The aim is to find the biaxial strain in the (001) plane at which the density of CdF2 (fluorite) equals 6.309 g/cm³ to within 0.009 g/cm³. Calculations were performed with PBEsol in GPAW. The computed settings are restricted to 0, +0.75, +1.5 and +2.25 %.

A first run was made at 0 %. It gives 6.428 g/cm³.

Because stretching a crystal usually lowers its density and the present value is too high, setting +0.75 % was taken next. It gave 6.370 g/cm³.

The last two results, connected by a straight line, meet the target at about +1.54 %. At +1.5 %, the closest available setting, the result is 6.311 g/cm³.

This meets the target within the tolerance, so the search terminates.